**Determination of the biaxial strain in the (001) plane that gives SiO2 (P1) a prescribed effective electron mass**

This entry determines the biaxial strain in the (001) plane at which SiO2 (P1) attains an effective electron mass of 1.314 mₑ, within a tolerance of 0.030 mₑ. The calculations use PBEsol and were run in GPAW 26.7.0. It should be understood that results can be obtained solely at -0.75, 0, +0.75 and +1.5 %.

The initial run is made at 0 %. It gives 1.477 mₑ. The result lies above the target. To establish which way to move, a second run is made at +0.75 %, yielding 1.293 mₑ. This value lies within the tolerance, so no further runs are needed.